Finding the shear strain between [0001] and [1-100] at which SiS2 (CdI2 type) reaches a given minimum direct gap

In this exercise we look for the shear strain between [0001] and [1-100] at which SiS2 (CdI2 type) has a minimum direct gap of 2.31 eV, within 0.01 eV. The calculations are done with r2SCAN+D3(BJ) in VASP 6.6.1. Runs are available only at 0, +2.25, +4.5 and +6.75 %, and no intermediate settings may be used.

At 0 %, the starting point, the result is 2.35 eV.

The first run sat at the very edge of the available settings, and its value came out too high. That leaves only one direction in which to move, so the next run uses +2.25 %. The result is 2.31 eV. This is within the tolerance of the target, so the search ends here.